**Working out the biaxial strain in the (111) plane needed for a given mean nearest-neighbour distance in GaSb (zinc blende)**

The question was at which biaxial strain in the (111) plane the mean nearest-neighbour distance of GaSb (zinc blende) would reach 2.6600 Å, within 0.0008 Å, and we answered it with r2SCAN calculations in VASP. Only the settings -1.2, 0, +1.2 and +2.4 % are admissible for the calculations.

The first run, at 0 %, gave 2.6558 Å. Since stretching a crystal usually moves its atoms apart, and our value was too low, we went to +1.2 % next. It came out at 2.6581 Å.

A straight line through the last two runs reached the target at about +2.2 %. The nearest setting available was +2.4 %, and it gave 2.6602 Å. That fell inside the tolerance, and we were done after three runs.